Our aim is to tune the pressure until the minimum direct gap of Al3BN4 (Pm) equals 4.88 eV within 0.01 eV, with every step computed using r2SCAN in VASP. Before these calculations, the crystal structures had been relaxed with a different method, namely PBE. In answering it, we can draw only on calculations at 0, 2, 4, 6 and 8 GPa, the settings at which runs are possible.

A first calculation at 8 GPa returns 5.01 eV.

With the first setting at the end of the range giving a value that is too high, there is only one direction left in which to look. The search therefore continues with 4 GPa, which yields 4.88 eV. That is within the tolerance around the target of 4.88 eV, which brings the search to an end.